We search among 11 crystals that contain nickel for one with a Debye temperature of 267 K within 5 K, computing one candidate after the other with EAM in LAMMPS 22 Jul 2025. The table below lists the volume per atom for each candidate, taken from earlier calculations.

```
candidate       structure  volume per atom (Å³)
Fe3Co3Ni3Pd2Pt         Pm                12.097
Fe4Co3Ni           I4/mmm                11.410
NiAg3                Cmmm                15.860
Co2Ni2CuPd3          Pmm2                12.739
Co2NiPt            P4/mmm                11.718
Fe2Co3Ni2Pt7         P4mm                12.787
NiAg3              P4/mmm                15.882
CoNi2Cu              P3m1                11.252
Co4Ni3Cu5            Pmm2                11.430
FeCo2Ni4Au           Pmm2                11.769
Ni3Pd              I4/mmm                12.021
```

To choose candidates, we use a trend from earlier results: among crystals that contain nickel, a larger volume per atom mostly comes with a lower Debye temperature.

A first calculation for CoNi2Cu yields 412 K.

The value lies above the target, so the next candidate has a larger volume per atom: NiAg3 (Cmmm) at 15.860 Å³, giving 268 K.

This meets the target 267 K, so this crystal is the one we look for. The search ends after two runs.